Minimum direct gap of CaSO4 (F-43m) as a function of pressure

At what pressure does the minimum direct gap of CaSO4 (F-43m) come to 5.460 eV, within 0.007 eV? To answer this, we carried out revPBE calculations with PySCF. The geometries entering these calculations come from a prior relaxation with PBEsol. Only the settings 0, 1, 2 and 3 GPa are accessible in these calculations.

Starting at 0 GPa, we obtain 5.353 eV. Because the first run was made at an extreme setting and its value came out too low, the search can move in one direction only. With 1 GPa, the result is 5.409 eV.

The linear estimate based on the last two runs is about 1.9 GPa. At 2 GPa, the nearest setting available, the result is 5.456 eV. With this, the target of 5.460 eV is met within the tolerance, and the search is finished after three runs.